### Finding a given isotopically pure lattice thermal conductivity at 300 K among crystals that contain phosphorus

The question is which of 8 crystals that contain phosphorus has an isotopically pure lattice thermal conductivity at 300 K of 41 W/(m K), within 2 W/(m K). The isotopically pure lattice thermal conductivity at 300 K is calculated with r2SCAN in VASP, one candidate at a time.

Previous calculations provide the Debye temperature for all candidates, as follows:

\begin{tabular}{lr}
\hline
candidate & elastic Debye temperature (K) \\
\hline
In4SbP3 (P-43m) & 269.82 \\
In2AsP (P3m1) & 272.30 \\
InP (zinc blende) & 305.77 \\
GaAlP2 (R3m) & 499.82 \\
Ga4As3P (P-43m) & 370.08 \\
GaIn2As2P (I-4m2) & 295.30 \\
In4AsP3 (P-43m) & 289.12 \\
AlP (wurtzite) & 561.78 \\
\hline
\end{tabular}

Earlier results for crystals that contain phosphorus show that those with a higher Debye temperature mostly have a higher isotopically pure lattice thermal conductivity at 300 K. I used this to choose the candidates.

The search begins with InP, whose isotopically pure lattice thermal conductivity at 300 K is 79 W/(m K). That is too high, so the next candidate has a lower Debye temperature: In2AsP, at 272.30 K. It gives 40 W/(m K). This is the crystal I was looking for, so the search ends here.